### Identifying a crystal with a required elastic constant C12 among crystals with the fcc structure

This section describes a search among 10 crystals with the fcc structure for an elastic constant C12 of 167 GPa (tolerance 6 GPa). Candidates were calculated sequentially with rev-vdW-DF2 in CP2K.

The mean nearest-neighbour distance of each candidate, as known from earlier calculations, is listed in the table below.

```
candidate  mean nearest-neighbour distance (Å)
Pd                                        2.78
Tc                                        2.73
Au                                        2.92
Ir                                        2.72
Pt                                        2.80
Al                                        2.86
Hf                                        3.15
Re                                        2.75
Mn                                        2.47
Cu                                        2.56
```

The choice of the next candidate draws on earlier results for crystals with the fcc structure, in which a larger mean nearest-neighbour distance was mostly accompanied by a lower elastic constant C12. For Re, taken first, the result is 281 GPa. The value lies above the target. The next candidate, Hf, has a larger mean nearest-neighbour distance of 3.15 Å and yields 85 GPa. Joining the last two points by a straight line suggests a mean nearest-neighbour distance of roughly 2.98 Å. We therefore calculated Au (2.92 Å), the closest of those left, obtaining 152 GPa. The last two results, connected by a straight line, point to a mean nearest-neighbour distance of around 2.87 Å. Of those remaining, Al lies nearest at 2.86 Å and yields 58 GPa. The result for Al moved away from the target, contrary to the rule of thumb, so the mean nearest-neighbour distance is evidently not the only factor. Being below the target, this result points to a smaller mean nearest-neighbour distance. Pd, with 2.78 Å, was therefore calculated next and gives 164 GPa. The search thus ends with this crystal, whose value agrees with the target of 167 GPa within the tolerance.